## Finding the pressure that gives CO2 (P6_222) a chosen minimum direct gap

The aim is a minimum direct gap of 9.503 eV for CO2 (P6_222), within 0.010 eV, and the setting to vary is the pressure. Each run is a G0W0@PBE calculation in VASP. These values rest on structures that had already been relaxed, using r2SCAN rather than the present method. For this question I work with the settings 0, 3, 6, 9 and 12 GPa only, because those are the ones at which a run can be done.

My first calculation is at 0 GPa. It gives 9.405 eV.

Since the first run sat at the edge of the range and fell short, I can only move in one direction. I take 6 GPa and obtain 9.509 eV.

This is near enough to 9.503 eV, and the search is finished.